A minimum direct gap of 4.37 eV, within 0.01 eV, was sought for SiC (P6_3mc) by varying the biaxial strain in the (0001) plane. All runs were performed with HSE06@PBE in GPAW. Before the present calculations, all structures had been relaxed using PBE. Results can be obtained at -3, -2, -1 and 0 %, and at no other settings.

A first run was made at 0 % and gave 4.40 eV. Since the first run, at the outermost setting, gave too high a value, only one direction was left open. Accordingly, −2 % was examined next, and 4.33 eV was obtained. According to a straight line through the two latest results, the target lies at about −0.9 %. At −1 %, the nearest possible setting, 4.37 eV was obtained. This result is within the tolerance, so the search was concluded.

The calculations described above are collected in the table that follows, in the order in which they were made.

| strain (%) | minimum direct gap (eV) |
|---|---|
| 0 | 4.40 |
| −2 | 4.33 |
| −1 | 4.37 |